Target: an effective electron mass of 0.662 mₑ, with a tolerance of 0.020 mₑ, from a pool of 14 crystals that contain zirconium. We calculate candidates one by one with PBE+D3(BJ) in VASP 6.6.1. Here is the minimum direct gap of each candidate, as found in earlier calculations.

```
candidate,structure,minimum direct gap (eV)
Zr4SeS7,P3m1,0.99
Zr2SeS3,P-3m1,1.01
Zr4Se3S5,Cm,0.61
ZrPtSe2S2,Pm,0.64
ZrHf3S8,P-3m1,0.92
ZrPI,P3m1,1.66
ZrHf2SeS5,P3m1,1.03
SrZrI2O2,P4mm,2.08
ZrNCl,R-3m,2.14
ZrHf2Se2S4,P3m1,1.22
Zr5SeS9,P3m1,0.99
ZrHfSe2S2,P2/m,0.58
ZrPbN2,P3m1,0.98
ZrHfN2Cl2,C2/m,2.33
```

In earlier results for crystals that contain zirconium, the effective electron mass was mostly larger where the minimum direct gap was larger. This tells us which candidate to try next.

The first candidate is ZrHf2Se2S4, and its effective electron mass comes out as 0.509 mₑ. The result falls short, so we pick ZrPI, whose minimum direct gap is larger at 1.66 eV. We get 0.675 mₑ. That matches the target 0.662 mₑ within the tolerance, so this is the crystal we wanted.